For HgS (zinc blende), the entropy at 298 K depends on the share of Hg replaced by Be. The aim is an entropy at 298 K of 15 J/(K·mol of atoms), within 1 J/(K·mol of atoms). We calculate it with PBEsol in VASP. The choice of setting is limited. A run can be made at 0, 25, 50, 75 and 100 % only.

At 50 %, the starting point, the value is 29 J/(K·mol of atoms). The value is above the target. The direction to move is not yet known, so we try 75 %. The result is 22 J/(K·mol of atoms). Drawing a straight line through the last two points, we expect the target near 100 %. The run at 100 %, the nearest setting, gives 15 J/(K·mol of atoms). That value falls within the tolerance, and the search stops here.